Which of 13 point defects in crystals that contain nitrogen has a defect formation energy of 1.677 eV, within 0.200 eV? We calculate the defect formation energy candidate by candidate with MACE-MPA-0 in MACE 0.3.16. For each candidate, the outward shift of the neighbours is known from earlier calculations. The table lists these values.

```
candidate   crystal structure                                                     defect  mean outward shift of neighbours (Å)
ScAl3In2N6               P3m1                 Al vacancy (site 1 of 3), cell of 35 atoms                                 0.322
MnFe7N2                P4/mmm                         Fe-on-N antisite, cell of 40 atoms                                 0.165
AlIn2N3                    Cm                  N vacancy (site 3 of 6), cell of 23 atoms                                 0.006
YSc2N3                   P2/m                                Y vacancy, cell of 23 atoms                                 0.110
Al3AsN2                  Imm2                         As-on-N antisite, cell of 30 atoms                                 0.385
Ta2NbN3                  Pmm2                  N vacancy (site 2 of 4), cell of 23 atoms                                -0.040
GaN                 rock salt                                N vacancy, cell of 31 atoms                                 0.012
Zr2CN                  P4/mmm                                N vacancy, cell of 31 atoms                                 0.086
BaCuN                    C2/c                  N vacancy (site 2 of 2), cell of 35 atoms                                -0.048
TiNbCN                    R3m                               Nb vacancy, cell of 27 atoms                                 0.048
TaWN2                   P-6m2                                N vacancy, cell of 35 atoms                                -0.045
Ga2InN3                  P3m1                 In vacancy (site 1 of 2), cell of 35 atoms                                 0.006
SiGe3Sn2N8               C2/m  N vacancy (next to 1 Ge, 1 Si and 2 Sn), cell of 27 atoms                                -0.029
```

For point defects in crystals that contain nitrogen, earlier results link a larger outward shift of the neighbours with a higher defect formation energy in most cases. The next choice relies on this.

1. We begin with the N vacancy in AlIn2N3 and find 2.507 eV.
2. To lower the result, we pick the N vacancy in TaWN2, whose outward shift of the neighbours is smaller at -0.045 Å. The calculation gives 2.240 eV.
3. Since the result is too high, we go to a smaller outward shift of the neighbours: the N vacancy in BaCuN, at -0.048 Å, gives 1.805 eV.

With its value inside the tolerance around the target of 1.677 eV, this crystal completes the search after three runs.